At what biaxial strain in the (0001) plane does WMo2 (CdI2 type) have a mean nearest-neighbour distance of 2.728 Å, to within 0.004 Å? I find out with calculations in VASP, using r2SCAN+rVV10. Only the settings 0, +1.2, +2.4 and +3.6 % are open to calculation.

The first run, at +2.4 %, gives 2.672 Å.

Too low. To find the direction I need a second point, and at +1.2 % I obtain 2.699 Å.

The linear estimate through the last two points is -0.1 %. Taking the nearest available setting, 0 %, I obtain 2.727 Å.

This result lies close enough to 2.728 Å, and the search ends after three runs.